We ask at which strain along [100] under uniaxial stress the volume per atom of W3MoC4 (Amm2) reaches 10.33 Å³, within 0.01 Å³, and answer with MACE-MPA-0 calculations in MACE. Runs are available at 0, +0.75, +1.5 and +2.25 % and at no other setting, so the answer must be one of these.

The first run, at +0.75 %, gives 10.29 Å³. The value so far is too low. Since stretching a crystal usually gives it more volume, we move to +1.5 %, which gives 10.33 Å³. This is within the tolerance, so the search stops here.